At which pressure does the volume per atom of Sn2AsBr (Amm2) come to 28.4 Å³, within 0.1 Å³? This is determined by calculations with rVV10 in the unnamed code. No settings other than 0, 0.5, 1, 1.5 and 2 GPa can be run.

The first run, at 0 GPa, gives 29.3 Å³.

The result so far is too high, and pressure lowers the volume per atom. On that basis the search continues with 0.5 GPa, which returns 28.8 Å³.

The last two runs, joined by a straight line, point to roughly 0.90 GPa. Run at 1 GPa: 28.4 Å³.

This is within tolerance of the target, and the search ends.